Calculations with RPBE in VASP were made, one candidate at a time, to find which of 13 crystals of space group Pm-3m reached a density of 3.632 g/cm³, within 0.300 g/cm³. Each candidate's mean atomic mass was available in advance and is shown in the table below.

```
candidate,mean atomic mass (u)
Ge,72.6
P,31.0
Rb,85.5
B,10.8
Pd,106.4
Al,27.0
La,138.9
Hf,178.5
Sr3SnO,79.5
Se,79.0
Cu,63.5
Na,23.0
Ag,107.9
```

The choice was guided by earlier results for crystals of space group Pm-3m, in which a higher mean atomic mass mostly went with a higher density.

1. The first candidate was Na, whose density came out as 0.864 g/cm³.
2. To bring the value up, the search moved to a higher mean atomic mass: Cu, with 63.5 u, gave 7.252 g/cm³.
3. Based on a linear estimate from the last two results, the target corresponded to a mean atomic mass of about 40.5 u. Next came P, the nearest remaining candidate (31.0 u), which gave 3.492 g/cm³.

It was thus the crystal the search had aimed at, and no further candidates were examined.